Locating a target lattice parameter c for SiO2 (P6_3/mmc) by scanning the pressure

This work finds, by r2SCAN calculations with VASP, the pressure for which the lattice parameter c of SiO2 (P6_3/mmc) equals 8.539 Å to within 0.005 Å. Within this study, simulations are restricted to 0, 2, 4 and 6 GPa.

A first calculation at 2 GPa returns 8.506 Å.

Physical reasoning sets the next step: pressure usually shortens the lattice parameters. As the value is too low, the search continues at 0 GPa and obtains 8.542 Å.

This value is within the tolerance, and the search stops here after two runs.

Exactly 8.539 Å corresponds, by interpolation, to roughly 0.17 GPa.